Here we search 12 crystals that contain silicon for a minimum direct gap of 1.8 eV, allowing 0.2 eV either way. Every calculation is a TPSS run in VASP 6.6.1, made for one candidate before moving on. It should be borne in mind that the atomic positions and cell shapes come from a prior relaxation with PBEsol. The known mean atomic masses of the candidates are these.

\begin{tabular}{lrr}
\hline
candidate & structure & mean atomic mass (u) \\
\hline
SiC & R3m & 20 \\
Si2GeN4 & P2\_1/m & 26 \\
SiO2 & P4\_2/mnm & 20 \\
Mg2SiO4 & Pnma & 20 \\
Si7Ge & P3m1 & 34 \\
SiGeSn2O8 & Pmmm & 39 \\
Si3Sn2C5 & R3m & 38 \\
Si3Pb3N8 & R3 & 58 \\
Si4SnC5 & R3m & 29 \\
SiGeO4 & I-4 & 27 \\
Si3GeO8 & P3 & 24 \\
SiTeO4 & Cmmm & 37 \\
\hline
\end{tabular}

Earlier results for crystals that contain silicon show that those with a higher mean atomic mass mostly have a smaller minimum direct gap. We use this to guide the choice.

Starting with SiGeSn2O8, the calculation gives 1.3 eV.

The result is below the target. The next candidate should have a lower mean atomic mass, and SiTeO4, at 37 u, gives 0.8 eV.

The value for SiTeO4 lies further from the target than before. The mean atomic mass is evidently not all that counts, and we proceed. Since the value is too low, we choose Si4SnC5, with a lower mean atomic mass of 29 u, and obtain 1.9 eV.

That matches the target of 1.8 eV, so this crystal is the one sought.